For 8 crystals that contain indium, the shear modulus is calculated successively with PET-MAD-S 1.6 in UPET until one is found with a value of 15.62 GPa, within 3.00 GPa. The mean nearest-neighbour distances of the candidates are known from previous calculations and are given below.

| candidate | mean nearest-neighbour distance (Å) |
|---|---|
| Y2ScIn3N6 (Pm) | 2.1780 |
| Al3Ga2InP2N4 (Cm) | 2.0229 |
| InCuAgAu (P4/mmm) | 2.7779 |
| ScAl2InN4 (R3m) | 2.1337 |
| Mg4Al3In (R-3m) | 2.9968 |
| Y6AlInN8 (C2/m) | 2.3304 |
| Sr2LiInSb2 (Pmn2_1) | 3.0470 |
| Na2In2S3 (C2/m) | 2.6506 |

Earlier results for crystals that contain indium show that those with a larger mean nearest-neighbour distance mostly have a lower shear modulus, and this tendency guides the choice of candidates. Starting with Y2ScIn3N6, the calculated shear modulus amounts to 59.82 GPa. Because this value is above the target, the next calculation concerns Na2In2S3, whose mean nearest-neighbour distance is larger, at 2.6506 Å. It returns 16.49 GPa. The value lies within the tolerance of the target, and the crystal sought has been identified after two runs.